The question is simple: for which biaxial strain in the (010) plane does the volume per atom of NiPtSi2 (Pmn2_1) come to 13.703 Å³, within a margin of 0.020 Å³? Calculations with PBE in VASP 6.6.1 supply the answer. The choice is limited, as the calculations can be carried out only at -3.6, -2.4, -1.2 and 0 %.

The opening run is made at 0 % and returns 13.879 Å³. So far the value is too high. Since stretching a crystal usually gives it more volume, the next setting to try is −1.2 %, which gives 13.706 Å³. That is within the tolerance, so the search stops here.